Search over biaxial strain in the (111) plane for a target volume per atom of HfV2O7 (Pa-3)

It is to be determined at which biaxial strain in the (111) plane the volume per atom of HfV2O7 (Pa-3) is 17.75 Å³, with a tolerance of 0.03 Å³. PBEsol calculations in VASP 6.6.1 are used for this. The choice of setting is confined to 0, +0.8, +1.6 and +2.4 %, as runs cannot be performed anywhere else.

A first run was made at 0 %, giving 17.43 Å³. The result so far is too low. Given that stretching a crystal usually gives it more volume, the appropriate next setting is +1.6 %, and the value obtained with it is 17.70 Å³. Since the last step moved in the right direction but fell short, a run further on, at +2.4 %, was made and gave 17.83 Å³. The target of 17.75 Å³ lies between the results for +1.6 % and +2.4 %, which are neighbouring settings, but neither result is within the tolerance. The closest result, 17.70 Å³, is obtained with +1.6 %. A straight line between the two results reaches the target at about +1.91 %.